## The volume per atom of Nb2W5 (C2/m) as a function of strain along [100] under uniaxial stress

Using MACE with MACE-MPA-0, we search for the strain along [100] under uniaxial stress giving Nb2W5 (C2/m) a volume per atom of 16.707 Å³, within 0.007 Å³. Any run has to use one of -1, 0, +1 and +2 %.

We start at 0 % and obtain 16.603 Å³.

Next comes +2 %, chosen because stretching a crystal usually gives it more volume and the value so far is too low. This run gives 16.704 Å³.

That is close enough to the target of 16.707 Å³, and the search stops here.